At which pressure does the minimum direct gap of MgZnCdO3 (Cm) reach 0.798 eV, within 0.006 eV? Calculations with LDA in CP2K 2026.2 answer this. Before these calculations, the structures had been relaxed with PBEsol. We can run at 0, 4, 8 and 12 GPa. No other settings are possible.

We start at 0 GPa. The result is 0.721 eV. The first run sat at the edge of the available settings. Its value came out too low. All remaining candidates lie on one side, and 4 GPa is next. It yields 0.763 eV. A straight line through the last two runs reaches the target at about 7.3 GPa. The nearest available setting is 8 GPa. It gives 0.802 eV. This is close enough to the target of 0.798 eV. The search is complete.